At what strain along [010] under uniaxial stress does the maximum zone-centre phonon frequency without LO shift of Si2GeN4 (P2_1/m) reach 1001 cm⁻¹, within 2 cm⁻¹? Calculations with PET-OMAD-S+D3(BJ) in UPET 0.3.1 answer this question. Only the settings -2, -1, 0, +1 and +2 % can be computed.

The first run, at 0 %, gives 1015 cm⁻¹.

The value exceeds the target. To learn the direction, we try +2 %, which gives 1001 cm⁻¹. This value is close enough to the target of 1001 cm⁻¹. No further run is needed.